### Finding a crystal with a chosen band gap among crystals that contain lutetium

Among 11 crystals that contain lutetium, we look for a band gap of 3.536 eV. Anything within 0.200 eV will do. The band gap comes from PBE calculations in SIESTA 5.4.2, done for one candidate after another. Before these calculations, each structure was relaxed with r2SCAN.

Each candidate's mean atomic mass is known in advance. The table gives it:

```
candidate,structure,mean atomic mass (u)
LuTaO4,Pc,69.99
LuYSi2O7,C2,39.28
LuScSi2O7,C2,35.28
LaLuAl2O6,R32,46.38
LaLuMgO4,I4mm,57.45
LaLuY2O6,Cm,58.77
LuNbO4,P-4m2,55.31
LuAlO3,P6_3/mmc,49.99
LuZrNO2,Pmma,62.44
La4LuSc3O12,P-1,52.87
Cs2LuAuI6,P4/mmm,139.92
```

For crystals that contain lutetium, past results show a trend. When the mean atomic mass is higher, the band gap is mostly smaller. We let this guide the search.

We begin with LaLuAl2O6. Its calculated band gap is 4.806 eV. Above the target, so the next candidate should have a higher mean atomic mass. LuTaO4, at 69.99 u, gives 3.634 eV. We have found the crystal we were looking for. The search is over.